The aim is to set the pressure so that CuPd2Sn (P4/mmm) reaches a Fermi velocity of 6.790 ×10⁵ m/s, to within 0.020 ×10⁵ m/s. Calculations with LDA in Elk 10.4.9 are used for this. Structural relaxation was done first, with r2SCAN, not with the method used for the values here. Runs are only possible at 0, 2, 4 and 6 GPa.

To begin, we take 0 GPa. This yields 6.666 ×10⁵ m/s.
The first setting was the outermost one available. Its value was too low. So the remaining choices all lie on one side. We try 2 GPa next and obtain 6.780 ×10⁵ m/s.
That lies within the tolerance. The search is complete after two runs.